We now ask at which pressure the lattice parameter c of ZrHfW2Mo2 (Imm2) reaches 7.463 Å, to within 0.005 Å, and we answer this with calculations using PET-OMAD-S in UPET 0.3.1. The calculations, however, can be carried out only at 0, 3, 6 and 9 GPa, so any answer has to come from among these settings.

The first run, at 0 GPa, gives 7.538 Å.

So far the result is too high. Physics tells us that pressure usually shortens the lattice parameters, and following that hint we move to 3 GPa, where the value comes out at 7.501 Å.

If we draw a straight line through the last two results, it meets the target at roughly 6.1 GPa. We therefore run at 6 GPa, the closest setting available, and obtain 7.466 Å.

This meets the target of 7.463 Å within the tolerance, which brings the search to an end.

To summarise the procedure, the table lists every run described so far, in the sequence in which it was performed.

```
pressure (GPa)  c (Å)
0               7.538
3               7.501
6               7.466
```